### Finding the thickness of a film with (100) faces that gives RuB2 (Pmmn) a chosen density of states near the Fermi level

Using PBEsol in VASP, we look for the thickness of a film with (100) faces at which RuB2 (Pmmn) has a density of states near the Fermi level of 0.368 states/eV per atom, give or take 0.008 states/eV per atom. In this workflow the setting can take the values 4.3, 5.7, 7.1 and 8.6 Å and nothing in between.

A first run at 7.1 Å yields 0.294 states/eV per atom. That falls short of the target. To learn which way to move, we run a second calculation at 5.7 Å and obtain 0.363 states/eV per atom. With that, the target is reached within the tolerance and the workflow stops.